## Selection from point defects in crystals that contain nitrogen by change in volume per atom

Calculations with r2SCAN in VASP were made, one candidate at a time, to find which of 14 point defects in crystals that contain nitrogen had a change in volume per atom of 2.79 % within 0.20 %.

Values of the distance to the site's neighbours from earlier calculations are given below for all candidates.

```
candidate   crystal structure                      defect  mean distance to neighbours (Å)
Al3AsPN                  Imm2  Ge-doped, cell of 30 atoms                             2.35
Zr2HfTiN2                Amm2   S-doped, cell of 24 atoms                             2.40
HfTiCN                   P4mm   O-doped, cell of 32 atoms                             2.29
Sc2AlN3                I4/mmm                    6.67% Se                             2.50
Al6GaN7                   R3m                    16.7% Si                             1.83
Nb2CN                    Imm2                     12.5% B                             2.27
SiGe3Sn2N8                 Pm  Al-doped, cell of 28 atoms                             1.85
ZrN                 NiAs type                     5.56% P                             2.44
TaNb4N5                    Cm                       20% O                             2.25
Hf4CN3                   Cmmm                    12.5% Zr                             2.30
Nb3MoN4                 P-6m2                       25% C                             2.18
Mg3MoN4                Pmn2_1  As-doped, cell of 32 atoms                             2.45
Sc4AlN5                  Immm                       20% O                             2.26
Ga5InN6                    R3                      20% Zn                             2.00
```

Earlier results for point defects in crystals that contain nitrogen showed that those with a larger distance to the site's neighbours mostly had a larger change in volume per atom. This guided the choice of candidates.

The first candidate was Nb2CN with 12.5% B, with a change in volume per atom of 0.71 %.

The result was too low. Next came ZrN with 5.56% P, with a larger distance to the site's neighbours of 2.44 Å, which gave 2.89 %.

The target was met by ZrN with 5.56% P, at 2.89 %, after two runs.